## Screening crystals of space group R-3m by minimum direct gap

Which of 16 crystals of space group R-3m has a minimum direct gap of 3.91 eV, within 0.20 eV? We calculate the minimum direct gap for one candidate at a time, with HSE06 in VASP. The crystal structures come from an earlier relaxation with PBEsol. The mean atomic mass of every candidate is already known. The table lists it.

| candidate | mean atomic mass (u) |
|---|---|
| SnPb4Te5 | 158.6 |
| RbLuS2 | 81.1 |
| RbYS2 | 59.6 |
| Ba2CuClO2 | 67.6 |
| Zr3SiO8 | 35.8 |
| Sr2IN | 79.0 |
| YCuO2 | 46.1 |
| Ba2NCl | 81.0 |
| Bi4Te2Se | 167.2 |
| SiGe4 | 63.7 |
| Na6BiP | 47.2 |
| Zn2Al3InO8 | 32.5 |
| KLaO2 | 52.5 |
| Pb5Se2S3 | 129.0 |
| K5ICl4 | 46.4 |
| Cs2LiGaCl6 | 55.5 |

Earlier data on crystals of space group R-3m show a trend. Those with a higher mean atomic mass mostly have a smaller minimum direct gap. We let this trend guide the search.

We start with Zr3SiO8. The result is 5.04 eV.

We need a lower value, so we move to a higher mean atomic mass. RbYS2 has 59.6 u and gives 3.99 eV.

This is the crystal we are looking for, so the search ends.